Which of 11 crystals that contain tantalum has a density of 11.2 g/cm³, within 0.2 g/cm³? I calculate the density one candidate at a time with PET-OMAD-S in UPET. The table shows the mean atomic mass, which is known for all candidates.

| candidate | mean atomic mass (u) |
|---|---|
| TaNb3CN3 (P4mm) | 64.21 |
| TiTaW2Mo4 (P4/mmm) | 122.54 |
| TiTaGe2 (Pmm2) | 93.52 |
| TaW2Si6 (Fmmm) | 79.68 |
| HfTa3Si4 (Pm) | 104.21 |
| ScTa2NbRe2 (Cm) | 145.36 |
| Zr2TaB6 (R-3m) | 47.58 |
| TiTa2Al9 (C2/m) | 54.38 |
| TaNi3 (I4/mmm) | 89.26 |
| TaWMo2 (P2/m) | 139.17 |
| TaVMoC2 (R3m) | 70.37 |

Within crystals that contain tantalum, earlier results link a higher mean atomic mass to a higher density in most cases. I let this steer the search. My first run is for ScTa2NbRe2. The density is 13.7 g/cm³. Above the target, so the next candidate should have a lower mean atomic mass. HfTa3Si4, at 104.21 u, gives 11.2 g/cm³. This crystal meets the target, which ends the search after two runs.